Searching films that contain calcium for a crystal with the surface energy I need

The aim is to find, among 14 films that contain calcium, a crystal whose surface energy is 1.11 J/m² to within 0.03 J/m². Each candidate is calculated in turn with r2SCAN using VASP 6.6.1. Here are the values of mean nearest-neighbour distance for the candidates, all from earlier calculations:

```
candidate	crystal structure	film	mean nearest-neighbour distance (Å)
CaCuSb(11-20)	P6_3/mmc	8.8 Å	2.69
Ca2TeSe(11-20)	R3m	9.5 Å	2.84
CaCdAu2(110)	Heusler	4.9 Å	2.91
SrCaN(110)	P2/m	6.3 Å	2.37
SrCa3(111)	Cu3Au type	9.7 Å	3.96
CaF2(010)	Pmc2_1	16.7 Å	2.25
CaBe2As2(11-20)	P-3m1	7.7 Å	2.37
CaAl2O4(010)	P2_1/m	7.5 Å	1.93
SrCaTi2O6(100)	I-42m	5.4 Å	1.95
Ca2PI(11-20)	R-3m	4.3 Å	2.81
CaZnF4(001)	I4_1/a	5.5 Å	1.97
CaLi2SiO4(100)	I-42m	5.0 Å	1.77
CaZn2P2(11-20)	P-3m1	4.0 Å	2.44
CaPd2Ge2(100)	I4/mmm	4.3 Å	2.55
```

Since earlier results for films that contain calcium show that a larger mean nearest-neighbour distance mostly comes with a lower surface energy, that relation is used to decide which candidate to try.

The first candidate is SrCa3(111), and its surface energy comes out at 0.46 J/m². The value falls short, so the next choice is CaZn2P2(11-20), whose mean nearest-neighbour distance of 2.44 Å is smaller. Its result is 0.81 J/m². The result is too low, so a crystal whose mean nearest-neighbour distance is smaller comes next. That is CaLi2SiO4(100) (1.77 Å), which gives 1.12 J/m². That matches the target of 1.11 J/m², and the search ends after three runs.